### KNa2Cl3 (Immm): mean nearest-neighbour distance against strain along [100] under uniaxial stress

The workflow varies the strain along [100] under uniaxial stress for KNa2Cl3 (Immm). It stops when the calculated mean nearest-neighbour distance is within 0.0010 Å of 2.8429 Å. All runs use PBEsol in the unnamed plane-wave code. Calculations are restricted to the settings 0, +1, +2 and +3 %.

The first run is at 0 %. It gives 2.8215 Å. The value so far is too low. Since stretching a crystal usually moves its atoms apart, the next setting is taken from the side this points to. That setting is +1 %. It gives 2.8281 Å.

Fitting a straight line to the last two runs gives an estimate of +3.2 %. The run is made at +3 %, the nearest available setting. The result is 2.8424 Å. This meets the tolerance. The workflow ends the search.

The table below lists all runs described above, in the order in which they were made.

```
strain (%)  mean nearest-neighbour distance (Å)
0                                        2.8215
1                                        2.8281
3                                        2.8424
```